Here is how I looked for the pressure that brings the minimum direct gap of MgZnO2 (P3m1) to 1.713 eV, within 0.009 eV. All runs used PBEsol in VASP 6.6.1. Runs are possible at 0, 2.5, 5 and 10 GPa and at no setting in between.

The first run, at 0 GPa, gave 1.692 eV.

Because the starting run was at the edge of the settings and fell short, the candidates narrowed to one side. Running 5 GPa gave 1.781 eV.

The results at 0 GPa and 5 GPa bracket the target, so 2.5 GPa came next. That gave 1.738 eV.

Neither of the adjacent settings 0 GPa and 2.5 GPa gets within the tolerance, although 1.713 eV lies between what they give. The best of them is 0 GPa, with 1.692 eV. By linear interpolation the target would be reached at about 1.1 GPa, which is not one of the available settings.